Which of these 9 crystals of four elements has a volume per atom of 23.903 Å³, within 0.500 Å³? We calculate the volume per atom for one candidate at a time, using LDA in Quantum ESPRESSO.

We already have the mean atomic mass for all candidates, as listed here:

| candidate | mean atomic mass (u) |
|---|---|
| Na2Hg2CS (P-6m2) | 82 |
| TiMn2AuO4 (Pmmm) | 52 |
| TaNb2VN4 (Pmm2) | 59 |
| CaMoTe2Cl (I-4m2) | 85 |
| HfTiPC (P4/mmm) | 67 |
| Al6Sb2As3P (Pmm2) | 55 |
| YScInN3 (P3m1) | 48 |
| YScSi2O7 (C2) | 27 |
| ZnAlGaSe4 (I-4) | 68 |

Earlier results tell us something useful about crystals of four elements: when the mean atomic mass is higher, the volume per atom is mostly larger as well. This guides which candidate we pick. Our first candidate, YScSi2O7, gives 11.759 Å³. The value is below the target. We move to a higher mean atomic mass and pick Al6Sb2As3P, with 55 u, which gives 23.825 Å³. So the answer is Al6Sb2As3P, with a value of 23.825 Å³. That took two runs in all.